Goal: find, among 12 sheets that contain gallium, one with an ionisation energy of 5.83 eV (±0.04 eV). Each candidate is calculated in turn with HSE06@PBE in GPAW. All structures had been relaxed with r2SCAN+D3(BJ) before these runs.

The band gap of every candidate is already known from previous calculations:

| candidate | form | band gap (eV) |
|---|---|---|
| Ga2In4TeSe5 | 2 layers | 1.563 |
| Ga3In3Se4S2 | single layer | 2.419 |
| Ga5InTe6 | 2 layers | 1.872 |
| Ga4TeSe3 | 2 layers | 2.019 |
| GaTeCl | single layer | 3.185 |
| AlGaTe2 | 2 layers | 1.981 |
| GaIn3Te4 | single layer | 2.006 |
| Ga2SeS | single layer | 3.113 |
| Ga3InSe4 | 2 layers | 2.060 |
| GaS | turned 180°, S over Ga | 2.840 |
| GaSe | 4 layers | 1.984 |
| GaIn2Se3 | 2 layers | 1.876 |

Earlier results for sheets that contain gallium show that a larger band gap mostly goes with a higher ionisation energy, which guides the choice here.

I started with Ga2SeS. Its ionisation energy comes out as 6.43 eV. Since the value is too high, the next candidate is Ga3In3Se4S2, whose band gap is smaller (2.419 eV). Result: 6.33 eV. Above the target. A smaller band gap is tried with GaIn2Se3 (1.876 eV), which gives 5.97 eV. A straight line through the last two results puts the target at a band gap of about 1.665 eV. Closest among those left is Ga2In4TeSe5 (1.563 eV), which gives 5.84 eV. So this one matches 5.83 eV, and the search ends here.